Here the pressure serves as the setting to be tuned. The goal is a minimum direct gap of 1.553 eV for PbTiO3 (I4/mcm), within 0.008 eV, as calculated with PBE in VASP. Only the settings 0, 4, 8, 12 and 16 GPa are accessible in the calculations.

At 8 GPa, the result is 1.516 eV. The result lies below the target. To find the direction, a second run follows at 16 GPa, giving 1.431 eV.

Drawing a straight line through the last two points places the target near 4.5 GPa. At 4 GPa, the nearest setting, the result is 1.555 eV. The result meets the target of 1.553 eV within the tolerance. No further run is needed, and the search ends after three runs.